# The volume per atom of In4Ag3AuI4N4 (C2) and the strain along [010] under uniaxial stress needed to reach a given value

For In4Ag3AuI4N4 (C2), we look for the strain along [010] under uniaxial stress that brings the volume per atom to 24.96 Å³, allowing a deviation of 0.02 Å³, and we do so by running PET-OMat-S calculations in UPET. The only settings at which we can run the calculation are -1.2, 0, +1.2 and +2.4 %.

We begin at 0 %, where the calculation yields 25.12 Å³.
To correct a value that is too high, we use the fact that stretching a crystal usually gives it more volume. It points to -1.2 % as the next setting, for which we find 24.97 Å³.
That falls within the tolerance, so no further runs are needed, and the search is complete after two runs.